Protocol: finding a chosen Debye temperature within a set of crystals of space group P4/mmm

Which of 13 crystals of space group P4/mmm has a Debye temperature of 303.71 K, within 10.00 K? The Debye temperature is calculated for one candidate at a time with PET-MAD-S 1.6 in UPET. For each candidate, the table lists the volume per atom obtained in earlier calculations.

```
candidate   volume per atom (Å³)
NaSc2AgSe4                21.535
ScInN2                    11.982
Li2ClF                    12.875
HfNbGe2                   18.796
PtRhMo6                   15.264
SnPbTeS                   29.883
NaCuICl                   23.947
ZnSnSeS                   21.729
CuPbPF                    19.108
AlIr2W                    14.243
BaSrH4                    18.606
LaSc2S4Br                 29.730
HgPbS2                    24.081
```

In earlier results for crystals of space group P4/mmm, those with a larger volume per atom mostly had a lower Debye temperature. This trend is used to decide which candidate to try next.

The first run is for LaSc2S4Br and gives 242.35 K.

The value is too low, so the search turns to a smaller volume per atom: HgPbS2, at 24.081 Å³, gives 201.17 K.

This runs against the rule of thumb: the result for HgPbS2 lies further from the target. The volume per atom is therefore not the only thing that matters, and the search proceeds. Since the value is too low, the next crystal should have a smaller volume per atom. The choice is CuPbPF, at 19.108 Å³, and it yields 253.17 K.

Assuming a linear relation through the last two results, the target corresponds to a volume per atom of about 14.275 Å³. The remaining candidate closest to this is AlIr2W, with a volume per atom of 14.243 Å³, and it yields 399.59 K.

A straight line through the last two results puts the target at a volume per atom of about 17.429 Å³. Of the remaining candidates, BaSrH4 comes nearest (18.606 Å³), and it gives 356.17 K.

The result lies above the target, which points to a larger volume per atom. The next candidate is HfNbGe2, with 18.796 Å³, and it gives 304.97 K.

That is within the tolerance, so this is the crystal the search was meant to find.